Among 10 crystals that contain silicon, I looked for one with a minimum direct gap of 2.5 eV within 0.2 eV, calculating the minimum direct gap with revTPSS in VASP for one candidate at a time. The structures used here had been relaxed with r2SCAN in advance. I list below the mean atomic mass of each candidate, which is known in advance.

```
candidate   structure  mean atomic mass (u)
Y2Si2O7        P2_1/c                  31.5
TiSiO4           P321                  23.3
Zn2SiSnAs4        I-4                  72.2
Hg2SiH2O5        Imm2                  51.1
SiGeO4            I-4                  27.5
SiGe11             Cm                  68.9
Si7Ge3           Imm2                  41.4
Li2SiO3        Cmc2_1                  15.0
Cd2SiH2O5        Imm2                  33.5
Zn2SiH2O5        Imm2                  24.1
```

I chose candidates using a trend seen in earlier results for crystals that contain silicon: those with a higher mean atomic mass mostly have a smaller minimum direct gap.

I started the search with Y2Si2O7, whose minimum direct gap came out as 5.2 eV.

That is too high. Moving to a higher mean atomic mass, I calculated Hg2SiH2O5, whose mean atomic mass is 51.1 u, and found 1.2 eV.

A straight line through the last two results puts the target at a mean atomic mass of about 44.7 u. Of the remaining candidates, Si7Ge3 comes closest, at 41.4 u, and it gave 0.8 eV.

The calculation for Si7Ge3 departs from the rule of thumb, moving away from the target. Other factors besides the mean atomic mass evidently play a role. I proceeded with the search. With the result too low, I selected Cd2SiH2O5, which has a lower mean atomic mass of 33.5 u. It yielded 2.6 eV.

This crystal is therefore the one I was looking for.